Selecting a crystal by density from crystals of space group P4_2/mnm

Which of 8 crystals of space group P4_2/mnm has a density of 4.27 g/cm³, within 0.30 g/cm³? We calculate the density for one candidate at a time with LDA in VASP.

We already know the mean atomic mass of each candidate. The values follow.

```
candidate	mean atomic mass (u)
WO2	71.95
ZnO	40.69
MgC2	16.11
TiO2	26.62
TaO2	70.98
Zn3Ir	97.09
BN	12.41
Ga3Ir	100.35
```

Earlier results for crystals of space group P4_2/mnm show that those with a higher mean atomic mass mostly have a higher density. This guides the choice of the next candidate.

For the first candidate, Ga3Ir, the calculation yields a density of 9.79 g/cm³.

To bring the result down toward the target, we choose a lower mean atomic mass: TiO2 with 26.62 u, giving 4.38 g/cm³.

This meets the target of 4.27 g/cm³, and the search stops after two runs.